The question here is which of 16 crystals that contain tellurium has a density of 5.114 g/cm³, within 0.100 g/cm³. The density is calculated one candidate at a time with PBE in Quantum ESPRESSO. Each candidate's mean atomic mass, which is known beforehand, is given below.

<table>
<tr><th>candidate</th><th>mean atomic mass (u)</th></tr>
<tr><td>Cu2Te (antifluorite)</td><td>85</td></tr>
<tr><td>B2TeS2 (I4_1md)</td><td>43</td></tr>
<tr><td>In2TeN (R-3m)</td><td>93</td></tr>
<tr><td>Hg6TeSe4S (P3m1)</td><td>140</td></tr>
<tr><td>BiSbTe3 (Cc)</td><td>143</td></tr>
<tr><td>Zn3Te2S (Cm)</td><td>81</td></tr>
<tr><td>Cd5HgTeSe2S3 (Pm)</td><td>95</td></tr>
<tr><td>V2Te3 (R-3)</td><td>97</td></tr>
<tr><td>Ga2TeS (R-3m)</td><td>75</td></tr>
<tr><td>Hg2TeS (P3m1)</td><td>140</td></tr>
<tr><td>Mg2TeS (P-4m2)</td><td>52</td></tr>
<tr><td>Zn6Te2Se3S (P3m1)</td><td>76</td></tr>
<tr><td>GeSnTeSe (Cm)</td><td>99</td></tr>
<tr><td>AsTe (zinc blende)</td><td>101</td></tr>
<tr><td>Hg2TeSe (P3m1)</td><td>152</td></tr>
<tr><td>Zn2CdTeS2 (Imm2)</td><td>72</td></tr>
</table>

Since earlier results for crystals that contain tellurium show that a higher mean atomic mass mostly goes with a higher density, the mean atomic mass serves as a guide in this search.

We start with In2TeN, which gives 7.326 g/cm³. This is too high, so a crystal with a lower mean atomic mass is next: B2TeS2, whose mean atomic mass is 43 u. It gives 4.144 g/cm³. A straight line through the last two results places the target at a mean atomic mass of about 58 u. The closest remaining candidate is Mg2TeS (52 u), which gives 3.058 g/cm³. Against expectation, the result for Mg2TeS is further off. The mean atomic mass is only a rough guide, and the search proceeds. To bring the value up, we go to a higher mean atomic mass. The candidate Zn3Te2S, at 81 u, gives 5.114 g/cm³. Since this is within the tolerance of the target, no further crystals need to be examined.